Crystals of space group P3m1 screened for a given band gap

This search went through 12 crystals of space group P3m1 to find one with a band gap of 0.69 eV, within 0.06 eV, with the band gap obtained for each candidate in turn from LDA calculations in Elk. All structures used here had first been relaxed with PBE. For all candidates, the mean atomic mass was available in advance, as listed in the following table.

| candidate | mean atomic mass (u) |
|---|---|
| InAlN2 | 42 |
| AlGa5Sb6 | 92 |
| Al2AsP | 40 |
| Ga2AsP | 61 |
| HgZnTe2 | 130 |
| Ga2InAs2P | 73 |
| Mg2Zn2SeS3 | 44 |
| LiSbTeSe | 84 |
| In2AsP | 84 |
| Ga2BAs3 | 63 |
| MgCdO2 | 42 |
| YAlInN3 | 45 |

Earlier results for crystals of space group P3m1 showed that those with a higher mean atomic mass mostly had a smaller band gap, and this guided the choice of candidates.

First, Al2AsP was calculated, giving a band gap of 1.60 eV.

With the result too high, we chose LiSbTeSe, whose mean atomic mass of 84 u was higher. Its calculation gave 0.68 eV.

This crystal met the requirement, and no further candidates were checked.